Using MACE-MPA-0+D3(BJ) in MACE, we go through 13 crystals of space group Fm-3m one by one, looking for an elastic constant C44 of 70.66 GPa within 4.00 GPa. From earlier calculations, the volume per atom is already known for every candidate:

```
candidate  volume per atom (Å³)
BaSrZr2O6                  14.9
ZrTiPb2O6                  13.4
Ba2ZrPbO6                  15.6
Sr2SnPbO6                  14.6
Sr2ScNbO6                  13.5
Cs2PtI6                    41.7
Rb2MnF6                    17.8
NaLiTa2O6                  12.4
BaSrTi2O6                  12.5
TiSnPb2O6                  13.0
Ba2TaBiO6                  16.2
BaCaTi2O6                  12.2
BaSrHf2O6                  14.3
```

Past results for crystals of space group Fm-3m point the way: a larger volume per atom has mostly come with a lower elastic constant C44, and the choice follows from that. To start, we calculate BaCaTi2O6 and get 116.45 GPa. The result is too high, so the next volume per atom should be larger. Rb2MnF6 has 17.8 Å³. It gives 11.53 GPa. The linear estimate from the last two results is a volume per atom of about 14.6 Å³. We take Sr2SnPbO6, at 14.6 Å³ the nearest one left, and get 52.76 GPa. Following a straight line through the two latest results, we aim for a volume per atom of about 13.2 Å³. That points to TiSnPb2O6 (13.0 Å³), which gives 16.06 GPa. The step to TiSnPb2O6 went against expectations and away from the target. The volume per atom alone does not decide the outcome, and we continue from here. To bring the value up, a smaller volume per atom was needed. NaLiTa2O6, at 12.4 Å³, was calculated and returned 69.56 GPa. With that, the crystal we were after is found, after five runs.